### Screening crystals that contain niobium for a target effective electron mass

Which of 10 crystals that contain niobium reaches an effective electron mass of 0.470 mₑ, within 0.060 mₑ? We compute candidates one by one using PBEsol in Quantum ESPRESSO 7.5. Below, the table gives each candidate with its band gap from earlier calculations.

\begin{tabular}{lrr}
\hline
candidate & structure & band gap (eV) \\
\hline
NaNbSO2 & P4/mmm & 0.881 \\
Li7NbO6 & R3 & 3.825 \\
Li4LaNbN4 & P2/m & 0.931 \\
Cs3TaNb2O9 & P4mm & 1.552 \\
Cs3NbO8 & I-42m & 2.901 \\
LiNbSO2 & Cc & 0.713 \\
ScNbO4 & Cmmm & 2.139 \\
Li6NbAsO8 & P2 & 3.157 \\
Nb2Fe2SbAs & P-4m2 & 0.436 \\
NbCuO3 & R3c & 0.527 \\
\hline
\end{tabular}

Earlier results for crystals that contain niobium show that those with a larger band gap mostly have a larger effective electron mass. This guides the choice of candidates. First candidate: Nb2Fe2SbAs. Its effective electron mass comes out at 0.288 mₑ. We need a higher value and turn to NaNbSO2, with a larger band gap of 0.881 eV. It returns 0.242 mₑ. NaNbSO2 goes the wrong way despite its band gap. The band gap alone does not decide the outcome, and the search goes on. We need a higher value and turn to Cs3TaNb2O9, with a larger band gap of 1.552 eV. It returns 0.478 mₑ. That matches 0.470 mₑ, and the search ends with this crystal after three runs.